Sought is the crystal among 11 crystals that contain germanium with a transverse speed of sound of 3.29 km/s, within 0.10 km/s. The transverse speed of sound is calculated one candidate at a time with PET-OMAD-S+D3(BJ) in UPET 0.3.1. From previous calculations, the mean nearest-neighbour distance is available for each candidate. These values are given below.

| candidate | mean nearest-neighbour distance (Å) |
|---|---|
| Si3Ge3N8 (R-3m) | 1.8716 |
| Ru4Si3Ge (R3) | 2.3853 |
| AlGeP (P3m1) | 2.3516 |
| Si3GeSe4S4 (P1) | 2.1907 |
| Ge3C5 (Cm) | 1.7635 |
| Hf5GeN8 (Pm) | 1.9859 |
| SiGe4SnN8 (Pm) | 1.8175 |
| Zn2SiGeSb4 (I-4) | 2.5744 |
| Si5GeC4 (I-4) | 1.9363 |
| Si2Ge3SnN8 (Pm) | 1.7863 |
| SiGeSe2S2 (P1) | 2.1977 |

Among crystals that contain germanium, a larger mean nearest-neighbour distance has mostly been found together with a lower transverse speed of sound in earlier calculations, and the search is guided accordingly. First, SiGe4SnN8 is calculated. Its transverse speed of sound is 3.66 km/s. Since the value is too high, Si3Ge3N8 is calculated next for its larger mean nearest-neighbour distance of 1.8716 Å. The result is 6.16 km/s. The result for Si3Ge3N8 moved away from the target, against the rule of thumb, so the mean nearest-neighbour distance is not all that counts. The search is continued. Since the value is too high, Ru4Si3Ge is calculated next for its larger mean nearest-neighbour distance of 2.3853 Å. The result is 3.27 km/s. The search among the crystals ends here, since this one fulfils the condition.